I looked for the biaxial strain in the (001) plane at which the volume per atom of FeNi3B3 (Cc) comes to 8.48 Å³, within 0.01 Å³, using SevenNet-l3i5 in SevenNet. We can only run the calculations at -1.6, -0.8, 0, +0.8 and +1.6 %.

The first run, at 0 %, gives 8.61 Å³. The value so far is too high. Since stretching a crystal usually gives it more volume, the next run was -1.6 %, which gave 8.48 Å³. The result is within the tolerance. The search is finished after two runs.